To find which of 8 films that contain arsenic reaches an ionisation energy of 5.3 eV within 0.1 eV, candidates are calculated in turn with r2SCAN in VASP 6.6.1. For each candidate, the mean nearest-neighbour distance has been computed before. The following table lists these values.

```
candidate,crystal structure,film,mean nearest-neighbour distance (Å)
B5Sb2AsP2(11-20),R3m,3.4 Å,1.9499
In3SbAsP(100),Imm2,8.9 Å,2.6242
Ga2AsN(11-20),P3m1,5.4 Å,2.0337
Al2In3As3P2(11-20),R3m,6.2 Å,2.4513
GaInAs2(11-20),P3m1,4.1 Å,2.4462
CuAsS(010),Pnma,5.6 Å,2.1928
Al2SbAs(11-20),P3m1,10.4 Å,2.4916
AlGa2SbAs2(100),I-4m2,8.2 Å,2.4755
```

The search is guided by a trend seen in earlier results for films that contain arsenic, where a larger mean nearest-neighbour distance mostly comes with a lower ionisation energy.

For B5Sb2AsP2(11-20), the first candidate, the result is 5.6 eV. The value is above the target. The next candidate therefore has a larger mean nearest-neighbour distance: CuAsS(010), at 2.1928 Å, gives 5.0 eV. A straight line through the last two results puts the target at a mean nearest-neighbour distance of about 2.0713 Å. Of the crystals left, Ga2AsN(11-20) comes nearest (2.0337 Å), and it gives 5.3 eV. That value is close enough to the target of 5.3 eV, so this crystal is the one sought.